### Screening crystals of three elements by elastic constant C44

Here we search 11 crystals of three elements for an elastic constant C44 of 76.60 GPa, to within 3.00 GPa. Each candidate is calculated in turn with r2SCAN, using GPAW 26.7.0.

Here is the volume per atom for each candidate, taken from earlier calculations.

```
candidate,structure,volume per atom (Å³)
LiNi2Sn,Heusler,13.153
ZrTaC2,P4/mmm,11.970
Hg3Se2S,I-4m2,28.614
MnAu2Sn,Heusler,18.755
GaAlAs2,I-42d,22.928
LiPd2Si,Heusler,12.995
LiPd2Pb,Heusler,16.737
BeGeAs2,I-42d,19.835
HfPtSi,half-Heusler,18.688
RbTlH2,P4/mmm,20.639
Pb4Se3S,Pm-3m,28.766
```

Previous results for crystals of three elements point to a simple pattern. Where the volume per atom is larger, the elastic constant C44 is mostly lower, and the search follows that. We start with MnAu2Sn. Its elastic constant C44 comes out at 24.86 GPa. That is too low, so a crystal with a smaller volume per atom is next: LiPd2Si, whose volume per atom is 12.995 Å³. It gives 76.00 GPa. This crystal fits the target, and the search ends here.